The task is to find which of 11 crystals of space group R32 has an effective electron mass of 0.80 mₑ, within 0.03 mₑ. We calculate the effective electron mass one candidate at a time with r2SCAN+rVV10 in the unnamed code.

Earlier calculations supply the band gap for every candidate. The table collects these values.

| candidate | band gap (eV) |
|---|---|
| Ga6AsN5 | 0.41 |
| MgHfAl2O6 | 4.52 |
| SrHfAl2O6 | 4.37 |
| BaGeO3 | 1.41 |
| CaHfAl2O6 | 4.57 |
| B6AsN5 | 1.91 |
| GeSnO3 | 0.55 |
| AlB2N3 | 2.61 |
| HfAl2PbO6 | 2.79 |
| Al6AsN5 | 1.05 |
| BaHfAl2O6 | 3.78 |

The choice draws on earlier results for crystals of space group R32: where the band gap is larger, the effective electron mass is mostly larger as well.

The first candidate is Al6AsN5, with an effective electron mass of 0.18 mₑ.

To raise the value, we pick a crystal with a larger band gap, CaHfAl2O6 at 4.57 eV. It gives 0.82 mₑ.

This crystal meets the target of 0.80 mₑ, so the search ends after two runs.